## Identification of a crystal with a specified change in volume per atom among point defects in crystals that contain arsenic

This search concerns 12 point defects in crystals that contain arsenic, of which one with a change in volume per atom within 0.1 % of 1.0 % is to be found. Each candidate is evaluated separately in VASP with PBE. For each candidate, the distance to the site's neighbours has been obtained in earlier calculations. These values are listed here.

| candidate | crystal structure | defect | mean distance to neighbours (Å) |
|---|---|---|---|
| GaIn3As2P2 | Cm | Pb-doped, cell of 32 atoms | 2.736 |
| In2SbAs | R3m | 25% Se | 2.797 |
| Al5SbAs4 | R3m | P-doped, cell of 30 atoms | 2.430 |
| GaAlAs2 | R3m | Zn-doped, cell of 28 atoms | 2.475 |
| AlIn2As2P | Cm | 25% Fe | 2.405 |
| GaInSbAs | P3m1 | 25% Sn, +0.5% biaxial strain in the (0001) plane | 2.765 |
| Al2BAs3 | P3m1 | Si-doped, cell of 24 atoms | 2.004 |
| GaAl3As4 | P-4m2 | Sn-doped, cell of 32 atoms | 2.697 |
| Cu6As2P3Br3 | R3 | Si-doped, cell of 28 atoms | 2.380 |
| GaInAs2 | P3m1 | S-doped, cell of 36 atoms | 2.621 |
| Ga3InSb2As2 | R3m | 12.5% N | 2.202 |
| AlAs | zinc blende | Sb-doped, cell of 54 atoms | 2.622 |

For point defects in crystals that contain arsenic, earlier results indicate that the change in volume per atom is mostly larger where the distance to the site's neighbours is larger. The candidates are chosen on this basis.

The search begins with In2SbAs with 25% Se, giving 2.2 %. To bring the value down, the search moved to a smaller distance to the site's neighbours: S-doped GaInAs2, with 2.621 Å, gave 0.0 %. A straight line through the last two results put the target at a distance to the site's neighbours of about 2.701 Å. Of the remaining candidates, Sn-doped GaAl3As4 came nearest (2.697 Å) and gave 2.2 %. A linear estimate from the last two points places the target near a distance to the site's neighbours of 2.656 Å. The closest remaining candidate is Sb-doped AlAs, at 2.622 Å, which yielded 1.0 %. The value falls within the tolerance, so the search was stopped at this crystal.